Exercise: at which pressure does the lattice parameter c of GaB3Sb2As2 (P3m1) reach 12.0396 Å, within 0.0200 Å? We answer this with calculations using PET-OMAD-S in UPET. Calculations are available only at 0, 4, 8 and 12 GPa.

The first setting is 0 GPa. The value there is 12.3009 Å. The value so far is too high. We know that pressure usually shortens the lattice parameters. So the next setting is 8 GPa, on the side this points to. It gives 12.0432 Å. The target of 12.0396 Å is reached within the tolerance. The search ends after two runs.